The question here is which strain along [0001] under uniaxial stress brings the uniaxial stress of InAlN2 (P3m1) to 2.4 GPa, within 0.2 GPa. We answer it with SevenNet-l3i5 calculations in SevenNet. Only -1, -0.5, +0.5 and +1 % are available as settings for the runs.

The first run, at +0.5 %, gives 1.2 GPa. Physics gives a clear hint here, since more stretching needs more tensile stress. As the value so far is too low, the next step is +1 %, which yields 2.5 GPa. This meets the target of 2.4 GPa within the tolerance, so no further runs are needed. In all, the search took two runs. To hit 2.4 GPa exactly, interpolation between the runs points to roughly +0.962 %.